Using VASP 6.6.1 with PBE, we search for the pressure at which the lattice parameter b of FeAs (Pnma) equals 3.186 Å within 0.008 Å. The set of available settings is limited to 0, 5, 10 and 20 GPa.

The first run, at 0 GPa, gives 3.275 Å.

Our value is too high. It is known that pressure usually shortens the lattice parameters, so the search continues with 10 GPa. This gives 3.189 Å. As this falls within the tolerance, we stop the search, having made two runs in total.